At what pressure does the mean nearest-neighbour distance of Ga2SbAs (R3m) come to 2.436 Å, within 0.003 Å? To answer this, we carried out PBEsol calculations with VASP. The setting can take only the values 0, 1.5, 3, 4.5 and 6 GPa, and no other values were available for the calculations.

At 0 GPa, the first calculation yields 2.503 Å. At this point the value is too high. It is known that pressure usually brings the atoms closer together. Following this, we chose 3 GPa, which gives 2.467 Å. Fitting a straight line to the last two points gives an estimate of about 5.6 GPa. The next run is at the nearest available setting, 6 GPa, and gives 2.437 Å. The result falls within the tolerance, which completes the search after three runs.

The table below lists all runs described above, in the order in which they were carried out.

\begin{tabular}{lr}
\hline
pressure (GPa) & mean nearest-neighbour distance (Å) \\
\hline
0 & 2.503 \\
3 & 2.467 \\
6 & 2.437 \\
\hline
\end{tabular}